Among 11 crystals of space group P2, the search is for one with a Debye temperature of 557 K within 20 K, using PET-OMAD-S calculations in UPET, one candidate at a time. Listed below is the volume per atom of every candidate, as obtained in earlier calculations.

```
candidate    volume per atom (Å³)
In7Cu2Ag2Au                19.974
ZnHg5SeS5                  24.687
TiNbWSi6                   13.791
Hf3WSi5Ge3                 15.661
Zr3WSi5Ge3                 15.929
HfTiWSi6                   14.239
ZrTiWSi6                   14.361
TaAl2BiO8                  10.443
TaAl2SbO8                  10.057
Ti3WSi5Ge3                 14.249
YScTa2O8                   12.025
```

Among crystals of space group P2, a larger volume per atom has mostly gone with a lower Debye temperature in earlier results. The choice of candidates follows this trend.

Starting with TiNbWSi6, the calculation gives 593 K.

This is too high, so a crystal with a larger volume per atom is next: ZrTiWSi6, with 14.361 Å³. It gives 564 K.

This crystal is the one the search was looking for, found after two runs.